At which biaxial strain in the (010) plane does the density of LiVCuO4 (Imma) reach 4.632 g/cm³, within 0.010 g/cm³? Calculations with PBEsol in Quantum ESPRESSO 7.5 answer this. Runs are possible at -4.5, -3, -1.5 and 0 % and at no other setting.

The first run, at 0 %, gives 4.372 g/cm³. It is known that stretching a crystal usually lowers its density. Since the value so far is too low, this points the search toward -1.5 %, and that setting gives 4.458 g/cm³. A straight line through the last two runs reaches the target at about -4.5 %. The nearest available setting is -4.5 %, which gives 4.631 g/cm³. No more runs are needed, since this result is within the tolerance of the target.